### Reaching a chosen volume per atom in Si3GeO8 (C2/m) by adjusting biaxial strain in the (100) plane

Our aim is to tune the biaxial strain in the (100) plane until the volume per atom of Si3GeO8 (C2/m) equals 8.30 Å³ within 0.03 Å³, with every step computed using PBE in VASP 6.6.1. A run is possible at each of -3, -1.5, 0, +1.5 and +3 %, and these are the only settings we can use.

A first calculation at 0 % returns 8.45 Å³.

The result up to this point is too high. It is known that stretching a crystal usually gives it more volume, so the setting has to be shifted accordingly, and with -1.5 % the calculation gives 8.31 Å³. This lies within the tolerance of the target, so the search ends here.